# A target mean nearest-neighbour distance among crystals of space group R-3

Which of 15 crystals of space group R-3 has a mean nearest-neighbour distance of 1.97 Å, within 0.03 Å? To answer this, r2SCAN+rVV10 calculations are run in the unnamed plane-wave code on one candidate after another.

Each candidate's mean atomic mass is known from the outset and is listed below.

```
candidate,mean atomic mass (u)
La2MgMnO6,45.3
Li2TaNbO6,38.4
HfCdO3,67.8
MgSiO3,20.1
CdPbO3,73.5
Mg3TeO6,29.7
MnFeC2O6,23.1
ZnPbO3,64.1
CdSiO3,37.7
SiSbTe3,106.5
CrI3,108.2
La2MnCdO6,54.1
ZrZnO3,40.9
CdSnO3,55.8
AgBiP2Se6,85.3
```

The choice was guided by a trend seen in earlier results for crystals of space group R-3, namely that a higher mean atomic mass mostly comes with a larger mean nearest-neighbour distance.

1. The first candidate is HfCdO3, and its mean nearest-neighbour distance comes out as 2.08 Å.
2. As this is above the target, the next candidate is CdSnO3, whose mean atomic mass of 55.8 u is lower. Its calculation yields 2.08 Å.
3. The value exceeds the target, and the search therefore moves to a lower mean atomic mass. For ZrZnO3, with a mean atomic mass of 40.9 u, the result is 2.04 Å.
4. This is too high, so a crystal with a lower mean atomic mass is tried next: CdSiO3, whose mean atomic mass is 37.7 u. It gives 1.86 Å.
5. The value falls short of the target, and the search therefore moves to a higher mean atomic mass. For Li2TaNbO6, with a mean atomic mass of 38.4 u, the result is 1.97 Å.

This value meets the target within the tolerance, so this crystal is the one being looked for.